### Searching crystals that contain lutetium for a specified effective hole mass

The aim is to identify, among 11 crystals that contain lutetium, a crystal whose effective hole mass is 2.56 mₑ within 0.04 mₑ. Candidates are calculated sequentially with r2SCAN, using the unnamed code. Values of minimum direct gap for the candidates, as obtained in earlier calculations, are collected below.

```
candidate	structure	minimum direct gap (eV)
LuYSi2O7	C2	5.376
Lu2O3	R-3c	4.603
KLuMgH6	P3m1	2.688
LuSiO	R-3m	1.278
La2LuAl3O9	P-3m1	4.147
LuScTa2O8	I-4m2	4.494
LaLuIn2O6	I-42m	2.863
LaLuO3	R-3c	4.353
Lu2GeTe	I-42d	0.665
LaLu2YO6	P4/mmm	1.435
LuAlO3	R32	4.987
```

For crystals that contain lutetium, earlier results indicate that the effective hole mass is mostly larger where the minimum direct gap is larger. This trend is used to select the next candidate.

LuScTa2O8 is calculated first. Its effective hole mass is 1.54 mₑ.

Since the value falls short of the target, the search moves to a larger minimum direct gap and takes LuYSi2O7 (5.376 eV). Its result is 2.56 mₑ.

This lies within the tolerance, which identifies this crystal as the one sought.